This search determines the pressure that gives MgZn5S6 (Cm) a change in volume per atom of −9.09 % within 0.30 %. Each run is a MACE-MPA-0 calculation in MACE. Only the following settings can be computed: 2, 4, 6 and 8 GPa.

The first run, at 2 GPa, gives −2.80 %.

The first run used the setting at one end of the range. Its value was too high. Only settings on one side are left, so 6 GPa is next. It gives −7.31 %.

The last two runs define a straight line that meets the target at about 7.6 GPa. Running at the nearest available setting, 8 GPa, gives −9.16 %.

With this result the target of −9.09 % is met within the tolerance, after three runs in total.